Using LDA in SIESTA 5.4.2, I searched for the number of layers that gives HfS2 (CdI2 type) an electron affinity of 5.369 eV, within 0.005 eV. All structures come from an earlier relaxation with PBE+D3(BJ). I could only run the calculations at 1, 2, 3 and 5 layers.

The first run, at 5 layers, gives 5.468 eV. At the extreme setting used first, the computed value is too high. The remaining settings lie on a single side, and 3 layers is taken next. It gives 5.446 eV. That moved in the right direction but fell short, so the next run is at 1 layer, further on, with 5.371 eV. With this, the search is done. The result is within the tolerance, and it took three runs.